The density of AlBAs2 (R3m) depends on the biaxial strain in the (0001) plane, and the task is to find the setting at which it equals 4.34 g/cm³ within 0.01 g/cm³. All calculations use PET-OMAD-S in UPET. Runs can be carried out only at -2.25, -1.5, -0.75 and 0 %, so the answer has to be found among these settings.

The initial run is made at 0 % and gives 4.29 g/cm³. So far the value is too low. Since stretching a crystal usually lowers its density, the next setting should lie on the side that corrects this, and −1.5 % was chosen. It gave 4.39 g/cm³. Drawing a straight line through the last two runs places the target near −0.75 %. The closest setting that can be used is −0.75 %, and there the result is 4.34 g/cm³. This result lies close enough to the target, so no further runs are needed.